Among 12 crystals of 5 elements, one with a formation energy of −1.0339 eV/atom, within 0.1000 eV/atom, was sought. Each candidate was calculated in turn with PBEsol in VASP 6.6.1.

The volume per atom of each candidate was known from earlier calculations and is listed below.

| candidate | volume per atom (Å³) |
|---|---|
| ZrSiGeSnO8 (Pmmm) | 10.724 |
| Y3AgTeSeS3 (P-6) | 36.147 |
| Cs2Pb2IBr2Cl3 (Pmm2) | 39.295 |
| NaBeAgSnSe4 (I-4) | 24.736 |
| Cd2Hg8TeSeS8 (Pm) | 26.539 |
| Zn2CdHgSe2S2 (Pm) | 23.673 |
| BaSrHfSnO6 (F-43m) | 13.896 |
| CsRbMg2I3Br3 (P-6m2) | 36.208 |
| Cd2Hg2Te2SeS (Pmm2) | 30.501 |
| Cs2CdSeSO6 (R-3m) | 17.921 |
| KBaTiNbO6 (F-43m) | 12.600 |
| ZrHfTiGeO8 (I-4) | 10.416 |

The choice of the next candidate was guided by earlier results for crystals of 5 elements: in these, a larger volume per atom was mostly found together with a higher formation energy. The first candidate was ZrSiGeSnO8, with a formation energy of −2.2850 eV/atom. This was too low, so a crystal with a larger volume per atom came next: NaBeAgSnSe4, with a volume per atom of 24.736 Å³. It gave −0.4919 eV/atom. The straight line through the two latest results met the target at a volume per atom of about 20.501 Å³, and Cs2CdSeSO6, at 17.921 Å³, was the nearest candidate left. It gave −1.4782 eV/atom. A straight line through the last two results put the target at a volume per atom of about 20.991 Å³. Of the crystals left, Zn2CdHgSe2S2 came nearest (23.673 Å³), and it gave −0.5251 eV/atom. The search closed without a result. From the values obtained and the rule that guided the choice of candidates, the volume per atom sought lay between 17.921 Å³ and 23.673 Å³. Of the candidates still untried, none fell between these limits. Among the crystals computed, Cs2CdSeSO6 was closest, at −1.4782 eV/atom.